The question was which of 11 crystals that contain tellurium had a band gap of 2.89 eV, within 0.08 eV. We calculated the band gap one candidate at a time, with HSE06@PBE in GPAW. Before these calculations, the structures were relaxed with PBE. Each candidate came with a known mean atomic mass, shown below.

```
candidate,structure,mean atomic mass (u)
Zn3CdTeSe2S,Cmm2,78.27
Mg2HgTe2Se,I-4m2,97.23
Ba3Zn3AsPTeO14,P3,46.33
Mg4TeSe3,P-43m,57.72
MgZnTe2O8,P2,39.41
Ge2BiSbTe5,Cm,123.78
Tl6TeO6,R-3,111.53
Mg3CdHg2Te6,Pm,112.68
Cd4TeS3,Amm2,84.18
TeO3,R-3c,43.90
Cd4Te3S,P-4m2,108.06
```

Among crystals that contain tellurium, a higher mean atomic mass had mostly gone with a smaller band gap in earlier results. We used this to choose. The first candidate was Ba3Zn3AsPTeO14. Its band gap came out as 4.41 eV. This was too high. We picked Cd4TeS3, with a higher mean atomic mass of 84.18 u. The result was 0.94 eV. We drew a straight line through the last two results. It reached the target at a mean atomic mass of about 62.91 u. The closest remaining candidate was Mg4TeSe3 (57.72 u). It gave 2.89 eV. The crystal matched the target. We stopped here.